A search over biaxial strain in the (110) plane for a given volume per atom in SrCu2O2 (I4_1/amd)

To see at which biaxial strain in the (110) plane SrCu2O2 (I4_1/amd) attains a volume per atom of 14.33 Å³, within 0.01 Å³, we run a sequence of calculations with PET-OMAD-S in UPET. We should keep in mind that runs can only be made at the following settings: 0, +0.5, +1 and +1.5 %.

We begin at 0 % and obtain 14.25 Å³. The value so far is too low. Since stretching a crystal usually gives it more volume, the next setting should lie on the side this indicates, and so we take +1 %, which gives 14.33 Å³. With this the target of 14.33 Å³ is reached within the tolerance, and the search ends after two runs.